Which of 13 crystals that contain antimony has a minimum direct gap of 3.731 eV, within 0.100 eV? Candidates are calculated one at a time, using PBE0@PBE in GPAW 26.7.0. The structures were relaxed beforehand with PBE+D3(BJ).

Below, each candidate appears with its known mean atomic mass.

```
candidate     structure  mean atomic mass (u)
Sb2S3              Pnma                  67.9
Bi2Sb2Se3S3          Cm                  99.5
SbPF10              P-1                  28.6
Sb2Te2Se            R3m                 115.5
NaSbBr2Cl2           Pm                  62.6
Sb2Se3             Pnma                  96.1
Sb4Se3S3         Pmc2_1                  82.0
SbSBr              Pnma                  77.9
Bi2Sb2Te4SeS         Cm                 128.3
Sb4SeS5              Cm                  72.6
Bi3SbTe3Se3          Pm                 136.8
Sb4Te4SeS            Cm                 110.8
Sb4Se3S3         Pmn2_1                  82.0
```

Among crystals that contain antimony, a higher mean atomic mass mostly goes with a smaller minimum direct gap. Earlier results show this. The choice of candidate follows it.

Candidate one is SbSBr. Result: 3.214 eV. This undershoots. The search turns to Sb2S3, whose mean atomic mass is lower at 67.9 u. The result is 2.347 eV. The result for Sb2S3 moved away from the target. This goes against the rule of thumb. The mean atomic mass alone does not decide the outcome. With the result too low, NaSbBr2Cl2 is taken next, as its mean atomic mass of 62.6 u is lower. It gives 3.677 eV. This is the crystal that was looked for. The search took three runs.